Which of 11 crystals that contain vanadium has a maximum atomic spin moment of 0.99 μB, within 0.02 μB? We calculate the maximum atomic spin moment for one candidate at a time, with PBE+D3(BJ) in GPAW. The mean nearest-neighbour distance of every candidate is already known from earlier calculations. Here they are.

```
candidate  structure  mean nearest-neighbour distance (Å)
HfVSe3S         P3m1                               2.5397
VW3Se3S5        P3m1                               2.4239
LaVSe4         P-6m2                               2.7692
VSbS4       P6_3/mmc                               2.5090
VW2MoS8         P3m1                               2.3900
VMoTeS3         P3m1                               2.4310
VF4             Cmmm                               1.8369
V2Mo2TeS7       P3m1                               2.4020
VSe2        P6_3/mmc                               2.4809
VW3Se2S6        P3m1                               2.4148
VPbSe3S         P3m1                               2.6232
```

Among crystals that contain vanadium, a larger mean nearest-neighbour distance mostly goes with a larger maximum atomic spin moment, according to earlier results. The search uses this to pick the next candidate.

The first candidate is VW3Se3S5. Its maximum atomic spin moment comes out at 0.72 μB. That falls short. Next is HfVSe3S, whose mean nearest-neighbour distance is larger at 2.5397 Å. The calculation yields 1.14 μB. A straight line through the last two results puts the target at a mean nearest-neighbour distance of about 2.4983 Å. Of the crystals left, VSbS4 comes closest, at 2.5090 Å. It gives 1.00 μB. That matches the target of 0.99 μB. The search ends here, after three runs.